Target: a minimum direct gap of 1.930 eV, within 0.070 eV, among 13 films with (10-10) faces that contain sulfur. Each candidate is calculated separately with PBE in GPAW. The table lists the mean nearest-neighbour distance of each candidate, known from previous calculations.

| candidate | crystal structure | film | mean nearest-neighbour distance (Å) |
|---|---|---|---|
| PbS(10-10) | P6_3mc | 10.7 Å | 2.78 |
| ZnS(10-10) | P6_3mc | 6.7 Å | 2.26 |
| Zn2SeS(10-10) | P6_3mc | 3.4 Å | 2.29 |
| GaInS3(10-10) | R32 | 5.6 Å | 2.32 |
| CaMgS2(10-10) | R-3m | 5.6 Å | 2.55 |
| Cd2SeS(10-10) | – | 8 Å, S at the surface | 2.52 |
| Mg3Cd3Te2SeS3(10-10) | P31m | 6.5 Å | 2.51 |
| Sn2PbS3(10-10) | P-3m1 | 10.8 Å | 2.70 |
| Hg2SeS(10-10) | P6_3mc | 11.3 Å | 2.56 |
| CdS(10-10) | wurtzite | 10.9 Å | 2.50 |
| NaS(10-10) | P-62m | 4.4 Å | 2.44 |
| ScInS3(10-10) | P6_3/mmc | 14.4 Å | 2.53 |
| NaNbS2(10-10) | P6_3/mmc | 5.9 Å | 2.53 |

Guide for the choice: in earlier results for films with (10-10) faces that contain sulfur, those with a larger mean nearest-neighbour distance mostly have a smaller minimum direct gap.

1. Starting with Sn2PbS3(10-10), the calculated minimum direct gap is 0.442 eV.
2. The result is below the target, so the next candidate should have a smaller mean nearest-neighbour distance. NaS(10-10) has 2.44 Å and comes out at 1.599 eV.
3. A straight line through the last two results puts the target at a mean nearest-neighbour distance of about 2.37 Å. Among the remaining candidates, GaInS3(10-10) comes nearest, at 2.32 Å. It gives 1.944 eV.

So GaInS3(10-10) it is, with 1.944 eV, close enough to 1.930 eV. That took three runs.